We want to find the biaxial strain in the (001) plane that brings the in-plane stress of GaAs (zinc blende) to −1.347 GPa, with a tolerance of 0.200 GPa, using bond-order calculations in LAMMPS. Only the settings -2, -1, +1 and +2 % are open to calculation, so the search proceeds over this list alone.

Starting at +2 %, we find 2.351 GPa. So far the value is too high. Since more stretching needs more tensile stress, the next setting should lie on the side that corrects this, and we therefore try −1 %, which gives −1.256 GPa. This falls within the tolerance, and with it the search ends after two runs in all.